This search looks for the biaxial strain in the (001) plane at which AlGa3In2As6 (Cm) has a mean nearest-neighbour distance of 2.482 Å, within 0.003 Å. Each run uses r2SCAN in VASP 6.6.1. Runs are available only at -2.4, -1.2, 0, +1.2 and +2.4 %.

The first run, at +1.2 %, gives 2.495 Å.

So far the result is too high. Because stretching a crystal usually moves its atoms apart, the search moved to 0 %. That run gave 2.481 Å. This meets the target. At 0 %, the value is 2.481 Å.